The task is to find the strain along [010] under uniaxial stress at which CoAgAu2Sn4 (P2/m) has a uniaxial stress of -0.56 GPa, to within 0.06 GPa. The calculations use MACE-MPA-0 in MACE 0.3.16. Only the settings -1, -0.5, +0.5 and +1 % are available for runs.

The first run, at +0.5 %, gives 0.28 GPa.

The value so far is too high. Since more stretching needs more tensile stress, the next run uses -0.5 %. It gives -0.28 GPa.

The linear estimate from the last two runs is about -1.00 %. We use the closest setting, -1 %, and get -0.55 GPa.

The value is close enough to the target, so the search ends after three runs.